Finding the biaxial strain in the (10-10) plane that gives Si2GeSn (P3m1) a chosen density

At which biaxial strain in the (10-10) plane does the density of Si2GeSn (P3m1) come to 4.08 g/cm³, within 0.01 g/cm³? The following runs with GFN1-xTB in tblite 0.8.0 settle this. Runs are limited to -1.2, 0, +1.2 and +2.4 %, and no other setting can be chosen.

Our first setting is -1.2 %. The result is 4.13 g/cm³. So far the result is too high, and stretching a crystal usually lowers its density. The search therefore moves to +1.2 %, on the side that corrects this, and obtains 4.03 g/cm³. Drawing a straight line through the last two results, we expect the target near 0.0 %. We run the closest available setting, 0 %, and get 4.08 g/cm³. That is close enough to 4.08 g/cm³ to fall within the tolerance, and the search stops after three runs.